Here we look for the biaxial strain in its plane at which the band gap of AlGaIn4Te3Se3 (single layer) equals 1.239 eV, within 0.030 eV, based on PBE calculations in CP2K 2026.2. Runs are available only at the following settings: -1.5, -0.75, 0, +0.75 and +1.5 %.

At 0 %, the starting point, the result is 1.372 eV.

Too high so far. To find out which way to move, a second run is done at +0.75 %, with a result of 1.243 eV. The result lies within the tolerance, and the search is finished.